The question addressed here is which of 12 crystals of four elements has a Young's modulus of 254.85 GPa, within 10.00 GPa. The Young's modulus is calculated for one candidate at a time with PBEsol in the unnamed code.

For each candidate the volume per atom is known from prior calculations, as set out below.

```
candidate   structure  volume per atom (Å³)
LaYV2O8           I-4                 12.40
WMoSi2Ge2      P4/mmm                 14.07
Ba2TlRuO6       Fm-3m                 14.28
Lu3Si5N9O        Pbcm                 11.53
TiNbPtRu         P4mm                 15.24
AgIrRuMo         P3m1                 14.76
ZrNbCN           P3m1                 11.40
NbW2CN2          P3m1                 10.36
Li6BrClO2      P4/mmm                 11.76
Li2HgSiTe4      I-42m                 29.64
Fe6SiGeB          P-6                 10.68
Ga4GeSb2Te      I-42m                 27.41
```

Among crystals of four elements, previous calculations indicate that a larger volume per atom generally accompanies a lower Young's modulus. The search is directed accordingly.

The initial candidate, NbW2CN2, gives a value of 555.53 GPa.

This result is too high, so a crystal with a larger volume per atom is taken next: Ga4GeSb2Te, whose volume per atom is 27.41 Å³. It gives 75.89 GPa.

The value lies below the target. The next candidate is therefore TiNbPtRu, with a smaller volume per atom of 15.24 Å³, and its calculation yields 215.81 GPa.

The last two results, taken along a straight line, suggest a volume per atom near 11.84 Å³. Among those not yet calculated, Li6BrClO2 comes closest at 11.76 Å³. Its result is 96.00 GPa.

Against the expectation from the rule of thumb, Li6BrClO2 gives a value further from the target. The volume per atom is therefore not the sole factor, and the search proceeds. Since the value falls short of the target, the search turns to a crystal with a smaller volume per atom, namely Fe6SiGeB (10.68 Å³). The result is 250.89 GPa.

This crystal is therefore the one sought, and the search concludes.